Which of 12 sheets that contain boron has a band gap of 1.41 eV, within 0.20 eV? We calculate band gap for one candidate at a time, at the rev-vdW-DF2 level with VASP 6.6.1.

For each candidate, the mean nearest-neighbour distance from earlier calculations is shown below.

| candidate | form | mean nearest-neighbour distance (Å) |
|---|---|---|
| B2AsN | 2 layers | 1.60 |
| B2SeC | single layer | 1.74 |
| BN | parallel, N over B | 1.45 |
| AlB5N6 | 2 layers | 1.49 |
| B3P2N | single layer | 1.60 |
| InB2N3 | 2 layers | 1.57 |
| BSb | single layer | 2.16 |
| B2TeC | single layer | 1.80 |
| BP | 5 layers | 1.85 |
| AlBCO | 5 layers | 1.71 |
| B2O3 | 3 layers | 1.37 |
| BAs | single layer | 1.96 |

The choice of candidates relies on a trend from earlier results for sheets that contain boron: a larger mean nearest-neighbour distance mostly goes with a smaller band gap.

The calculation for InB2N3 comes first and returns 2.46 eV.

Since the value is too high, AlBCO is tried next, having a larger mean nearest-neighbour distance of 1.71 Å. It yields 0.00 eV.

Next is B2AsN, whose mean nearest-neighbour distance of 1.60 Å is smaller. Its result is 1.42 eV.

Matching the target of 1.41 eV, this crystal is the one sought, found after three runs.